Screening crystals that contain cobalt for a chosen density of states near the Fermi level

I looked for a crystal among 11 crystals that contain cobalt whose density of states near the Fermi level is 0.774 states/eV per atom to within 0.030 states/eV per atom, computing one at a time with PBEsol in GPAW 26.7.0.

The mean nearest-neighbour distance of every candidate is already known from previous calculations:

\begin{tabular}{lr}
\hline
candidate & mean nearest-neighbour distance (Å) \\
\hline
Co3NiSiSn (P3m1) & 2.36 \\
Co2GeP (P-6m2) & 2.30 \\
Co5IrW2 (Amm2) & 2.50 \\
CoCu2Sn (Heusler) & 2.58 \\
NbCo6W (P-6m2) & 2.46 \\
TiTaCo3Ru3 (P-4m2) & 2.61 \\
BaSrCo2O6 (P4/mmm) & 2.07 \\
HfV2Co2 (I4/mmm) & 2.40 \\
CoPdSi4 (P4/mmm) & 2.34 \\
AlCo (NiAs type) & 2.47 \\
Sc2CoSnO6 (P-6m2) & 2.01 \\
\hline
\end{tabular}

For crystals that contain cobalt, previous calculations show mean nearest-neighbour distance and density of states near the Fermi level mostly rising together: a larger mean nearest-neighbour distance, a higher density of states near the Fermi level. The choice follows from that. The first candidate is TiTaCo3Ru3, with a density of states near the Fermi level of 1.206 states/eV per atom. Above the target. A smaller mean nearest-neighbour distance is tried with CoPdSi4 (2.34 Å), which gives 0.212 states/eV per atom. A straight line through the last two results puts the target at a mean nearest-neighbour distance of about 2.49 Å. Closest among those left is Co5IrW2 (2.50 Å), which gives 0.755 states/eV per atom. That is the one, so no further candidates need to be checked.